We search for the pressure that sets the lattice parameter c of BaClF (P4/nmm) to 6.99 Å within 0.01 Å. Each run uses PBEsol in VASP. Calculations are available only at 0, 1.5, 3 and 4.5 GPa.

The initial setting is 0 GPa. It yields 7.16 Å. The result to date is too high. The next step follows from the fact that pressure usually shortens the lattice parameters. Setting 3 GPa gives 7.04 Å. A linear estimate from the last two runs points to about 4.2 GPa. We run the closest available setting, 4.5 GPa. This yields 6.99 Å. It matches 6.99 Å within the tolerance. The search ends after three runs.

The following table records each run in the sequence in which it was carried out.

```
pressure (GPa)  c (Å)
0                7.16
3                7.04
4.5              6.99
```